Searching among crystals that contain scandium for a crystal with a given band gap

Problem: which of 8 crystals that contain scandium has a band gap of 1.140 eV, within 0.100 eV? I calculate the band gap with GLLB-SC in GPAW 26.7.0, one candidate at a time. The geometries come from a prior relaxation with PBE+D3(BJ).

I use the known mean atomic mass of the candidates, given in the following table.

| candidate | mean atomic mass (u) |
|---|---|
| ScAgBr4 (P2/m) | 79 |
| ScBiTeSe2 (R3m) | 108 |
| ScB7N8 (Cm) | 15 |
| YScCl6 (R3) | 43 |
| ScSb3Te5Se (Cm) | 113 |
| ScAuCl4 (C2/m) | 64 |
| Sc2Te2ICl (P3m1) | 85 |
| ScTaCl8 (P2) | 51 |

In earlier results for crystals that contain scandium, the band gap is mostly smaller when the mean atomic mass is higher. This tells me which candidate to try. I begin with ScAgBr4 and get a band gap of 3.242 eV. The result is above the target. Next I try ScSb3Te5Se, whose mean atomic mass is higher (113 u), and obtain 0.726 eV. Linear estimate: a mean atomic mass of about 107 u. Among the remaining crystals ScBiTeSe2 is closest, with 108 u, and I find 2.046 eV. Result of the search: none. With the rule I applied and the values obtained in three runs, the wanted mean atomic mass should be between 108 u and 113 u. I checked the untried candidates, and none of them has a mean atomic mass in that range. The nearest of the computed results belongs to ScSb3Te5Se, at 0.726 eV.